### Screening crystals that contain bromine by density

This search goes through 9 crystals that contain bromine, calculating one density at a time with PET-MAD-S 1.6 in UPET, until one comes within 0.06 g/cm³ of 2.60 g/cm³.

Before the search begins, the mean atomic mass is known for every candidate. The table lists these values.

\begin{tabular}{lrr}
\hline
candidate & structure & mean atomic mass (u) \\
\hline
Li4BrCl3 & P4/mmm & 27 \\
Cd3BrCl3F2 & Fmm2 & 62 \\
Rb6Br5Cl & C2/m & 79 \\
RbZnBr3 & P6\_3/mmc & 78 \\
ZnH8Br2N4 & C2/m & 19 \\
LiBiBr6 & R-3 & 87 \\
Rb2Na2PBr & P4mm & 55 \\
Y2Br3Cl3 & Pm & 65 \\
Rb6Br4O & R-3c & 77 \\
\hline
\end{tabular}

The choice of candidate is guided by earlier results for crystals that contain bromine, in which a higher mean atomic mass mostly came with a higher density. For Y2Br3Cl3, the first candidate, the calculated density is 3.77 g/cm³. The value lies above the target. We therefore choose a crystal with a lower mean atomic mass, namely Li4BrCl3 (27 u), which gives 2.42 g/cm³. Since the result is below the target, we look for a higher mean atomic mass. Rb2Na2PBr, at 55 u, gives 2.76 g/cm³. The search ends without finding the crystal. As the rule guiding the search and the results so far suggest, its mean atomic mass should be between 27 u and 55 u. No candidate that has not yet been tried lies in this interval. Of the crystals computed, Rb2Na2PBr gave the closest value, 2.76 g/cm³.